The aim is to find, among 13 crystals that contain arsenic, one with a density of 3.601 g/cm³ (tolerance 0.070 g/cm³). Candidates are calculated one by one using PBE+D4 in VASP 6.6.1.

The candidates and their previously known mean atomic mass are listed here.

| candidate | mean atomic mass (u) |
|---|---|
| GaAs (wurtzite) | 72 |
| GaIn3As2P2 (Fmm2) | 78 |
| Ga3BAs4 (P-43m) | 65 |
| Ga3InAs2P2 (Fmm2) | 67 |
| In2AsP (P3m1) | 84 |
| AlAs (wurtzite) | 51 |
| Al2Ga2AsP3 (Fmm2) | 45 |
| Al2AsP (P3m1) | 40 |
| In2SbAs (P-4m2) | 107 |
| AlInAs2 (P-4m2) | 73 |
| AlGa2As3 (P3m1) | 65 |
| Ga2AsP (P3m1) | 61 |
| GaIn2As3 (Imm2) | 87 |

Earlier results for crystals that contain arsenic show that those with a higher mean atomic mass mostly have a higher density, and this guided the choice of candidates.

The search begins with AlGa2As3, whose density comes out at 4.757 g/cm³. With the result too high, the next choice is Al2AsP, which has a lower mean atomic mass (40 u). The calculation gives 3.092 g/cm³. The value is below the target, so AlAs is chosen for its higher mean atomic mass of 51 u. Its result is 3.716 g/cm³. Draw a straight line through the last two results. It reaches the target near a mean atomic mass of 49 u. The closest remaining candidate is Al2Ga2AsP3 (45 u), and it gives 3.613 g/cm³. The result lies within the tolerance, which makes this the crystal being looked for.